At which strain along [001] under uniaxial stress does the transverse strain of Cr2SiO4 (Fddd) reach -0.625 %, within 0.200 %? Calculations with PBE in Quantum ESPRESSO answer this. Each run must use one of the following settings: -3, -1.5, +1.5 and +3 %.

The search starts at -1.5 % with a result of 0.792 %.
The value is too high, and a crystal that is stretched in one direction usually shrinks across it. The next setting is therefore +1.5 %, with a result of -0.741 %.
The result lies within the tolerance of the target, and the search stops after two runs.
Interpolation between the runs puts an exact -0.625 % at about +1.27 %.